Finding the pressure that gives Si7C9 (Pmm2) the wanted volume per atom

Goal: the pressure that brings the volume per atom of Si7C9 (Pmm2) to 13.2 Å³, within 0.1 Å³. Each run is a calculation with rVV10 in the unnamed plane-wave code. The setup allows runs at 0, 0.5, 1, 1.5 and 2 GPa, with no settings in between or beyond these.

I start at 0 GPa, which gives 13.9 Å³. So far the result is too high. It is known that pressure lowers the volume per atom. That points to 1 GPa as the next setting, and it gives 13.6 Å³.

The straight line through the two latest points crosses the target at roughly 2.33 GPa. At 2 GPa, the nearest setting, the value is 13.2 Å³. This lies within the tolerance of the target, so the search ends here.